# Finding a crystal with a chosen change in volume per atom among point defects in crystals that contain tungsten

Which of 12 point defects in crystals that contain tungsten has a change in volume per atom of 1.52 %, within 0.10 %? We calculate the change in volume per atom with PBE+D3(BJ) in GPAW 26.7.0, one candidate after another. The table below collects the distance to the site's neighbours of every candidate from earlier calculations.

```
candidate    crystal structure                      defect  mean distance to neighbours (Å)
W3MoSe4S4                P-6m2                     8.33% P                           2.4114
W3MoSe3S5                   Cm                       20% P                           2.4300
W3MoSe8                   Pmm2                    12.5% Br                           2.6504
WMo3SeS7                  P3m1                    11.1% Re                           2.3845
W3Se2S4                   P3m1  Cl-doped, cell of 36 atoms                           2.5239
TaWSe3S                   P3m1  Cl-doped, cell of 24 atoms                           2.5648
ZrPdWS6                     Cm  Bi-doped, cell of 27 atoms                           2.9524
W2Mo2Te3Se5               P3m1  Nb-doped, cell of 36 atoms                           2.6523
WMoTeSe3                  P3m1  Ta-doped, cell of 24 atoms                           2.5720
W2Se3S                  Pmn2_1                    8.33% Sb                           2.7465
VWS4                     P-6m2                    6.25% Br                           2.5430
WTeS                      P3m1  As-doped, cell of 36 atoms                           2.5672
```

Among point defects in crystals that contain tungsten, a larger distance to the site's neighbours mostly goes with a larger change in volume per atom, according to earlier results. The search uses this to pick the next candidate.

We calculate Ta-doped WMoTeSe3 first and obtain 0.45 %.

To bring the result up, we take a crystal with a larger distance to the site's neighbours, namely W2Se3S with 8.33% Sb at 2.7465 Å. Its result is 0.85 %.

Since the result is too low, the next candidate has a larger distance to the site's neighbours. We choose Bi-doped ZrPdWS6 (2.9524 Å) and obtain 1.59 %.

This crystal meets the target of 1.52 %, and the search stops.